Target: maximum zone-centre phonon frequency without LO shift equal to 352.46 cm⁻¹ within 20.00 cm⁻¹, among 10 crystals of space group I-42d. Method r2SCAN, code unnamed, one candidate per run.

For reference, here is the mean nearest-neighbour distance of every candidate, taken from earlier calculations:

| candidate | mean nearest-neighbour distance (Å) |
|---|---|
| ZnSnN2 | 2.057 |
| SiS2 | 2.138 |
| InCuSe2 | 2.472 |
| ZnSiP2 | 2.283 |
| SiO2 | 1.613 |
| SiSnP2 | 2.403 |
| CuSiP2 | 2.256 |
| ZnSnSb2 | 2.693 |
| ZnSnP2 | 2.415 |
| ZnSnAs2 | 2.505 |

The choice is guided by earlier results for crystals of space group I-42d, where a larger mean nearest-neighbour distance mostly came with a lower maximum zone-centre phonon frequency without LO shift. I started with SiO2. Result: 1129.98 cm⁻¹. The result is too high. ZnSnP2, whose mean nearest-neighbour distance is 2.415 Å and so larger, gives 355.69 cm⁻¹. This crystal meets the target within the tolerance. Total: two runs.